Selecting among sheets that contain antimony a crystal with a chosen electron affinity

Here we search 10 sheets that contain antimony for one with an electron affinity of 4.58 eV, accepting a deviation of 0.01 eV. The calculations, made one candidate at a time, use LDA in PySCF 2.15.1. It should be mentioned that the crystal structures were taken from an earlier relaxation with PBE+D3(BJ). Before we begin, it is helpful to see the band gap of each candidate. The values in the table come from earlier calculations.

| candidate | form | band gap (eV) |
|---|---|---|
| BiSbTe2Se | parallel, Te over Se | 0.434 |
| BiSbTe3 | 3 layers | 0.337 |
| BiSbTeSe2 | turned 180°, Se over Te | 0.555 |
| Sb2Te3 | 3 layers | 0.270 |
| Bi3SbTe6 | 3 layers | 0.376 |
| BiSb3Te2Se4 | single layer | 0.802 |
| Bi2Sb2Te5Se | 3 layers | 0.302 |
| BiSb3Te4Se2 | 2 layers | 0.408 |
| BiSbSe3 | turned 180°, Se over Se | 0.455 |
| BiSb3Te6 | 2 layers | 0.420 |

To choose among the candidates, we can draw on earlier results for sheets that contain antimony. In these, crystals with a larger band gap mostly have a larger electron affinity.

1. For the first run we choose BiSb3Te2Se4, and obtain 4.85 eV.
2. We are above the target, so we look for a smaller band gap. The choice falls on BiSbTeSe2, with 0.555 eV, which gives 4.92 eV.
3. The result for BiSbTeSe2 has moved away from the target, contrary to the rule of thumb. This shows that the band gap is not the only factor that matters. Since the value is too high, the next candidate should have a smaller band gap. We take Sb2Te3 (0.270 eV) and find 4.59 eV.

This is the crystal we were looking for, and the search ends here after three runs.